Which of 12 crystals that contain sulfur has a maximum zone-centre phonon frequency without LO shift of 397.10 cm⁻¹, within 10.00 cm⁻¹? The maximum zone-centre phonon frequency without LO shift is calculated with PET-OMAD-S in UPET 0.3.1, one candidate at a time. For each candidate, the mean nearest-neighbour distance was obtained in earlier calculations. The values are collected here.

```
candidate,structure,mean nearest-neighbour distance (Å)
NaBiS2,R-3m,2.842
In2TeS,R-3m,2.892
CdPb3Se3S,R3m,2.929
Mg4CdS5,I-4m2,2.453
HgS,P6_3mc,2.542
Zn3HgS4,Pm,2.342
In2Cu2Se3S,C2,2.372
BePbSeS,P3m1,2.324
BeCd2SeS2,Imm2,2.358
Mg6Te2SeS3,P31m,2.515
Ga4Te2SeS,Cm,2.593
KNbS2,P6_3/mmc,2.635
```

For crystals that contain sulfur, the mean nearest-neighbour distance and the maximum zone-centre phonon frequency without LO shift mostly move in opposite directions in earlier results, with a larger mean nearest-neighbour distance going with a lower maximum zone-centre phonon frequency without LO shift. The choice below follows this.

Starting with CdPb3Se3S, the result is 196.93 cm⁻¹. Too low. A smaller mean nearest-neighbour distance is needed, so Mg6Te2SeS3 (2.515 Å) is next, giving 335.03 cm⁻¹. Drawing a straight line through the last two results gives a mean nearest-neighbour distance of about 2.329 Å. The closest remaining candidate is BePbSeS, at 2.324 Å, which gives 456.03 cm⁻¹. From a linear estimate based on the last two results, the target lies near a mean nearest-neighbour distance of 2.417 Å. We take Mg4CdS5 (2.453 Å) and get 398.09 cm⁻¹. The search among the candidates therefore ends with this crystal, whose result lies within the tolerance.